**Tuning the volume per atom of HfNiSn (half-Heusler) by pressure**

At which pressure does HfNiSn (half-Heusler) have a volume per atom of 17.88 Å³? Tolerance 0.06 Å³. Runs use PBEsol in GPAW. The available settings are 0, 4, 8 and 12 GPa. Nothing in between can be run.

At 8 GPa the value is 17.45 Å³. So far the value is too low. We know that pressure lowers the volume per atom. That points to 0 GPa, which gives 18.36 Å³. By a straight line through the last two points, the target lies at about 4.2 GPa. The run at 4 GPa, the closest setting available, gives 17.88 Å³. That is within the tolerance. We stop here.

The runs above, listed in order:

\begin{tabular}{lr}
\hline
pressure (GPa) & volume per atom (Å³) \\
\hline
8 & 17.45 \\
0 & 18.36 \\
4 & 17.88 \\
\hline
\end{tabular}